# The share of Al replaced by Ga needed for a given band gap of RbKAl2H8 (Cmmm)

The aim is to find the share of Al replaced by Ga that brings the band gap of RbKAl2H8 (Cmmm) to 1.5 eV, to within 0.1 eV. Each run is a calculation with PBEsol in GPAW. Calculations are available only at 0, 25, 50, 75 and 100 %.

At 0 %, the first calculation gives 2.1 eV.

At the first setting, which lies at the edge of the range, the value was too high. The search continues on the only side left, with 50 %, and the result is 0.7 eV.

The last two runs, joined by a straight line, point to about 21 %. The nearest setting on offer is 25 %. It gives 1.5 eV.

This meets the target of 1.5 eV within the tolerance, which ends the search.

All the runs described above are collected in the following table, in the order they were carried out.

| share replaced (%) | band gap (eV) |
|---|---|
| 0 | 2.1 |
| 50 | 0.7 |
| 25 | 1.5 |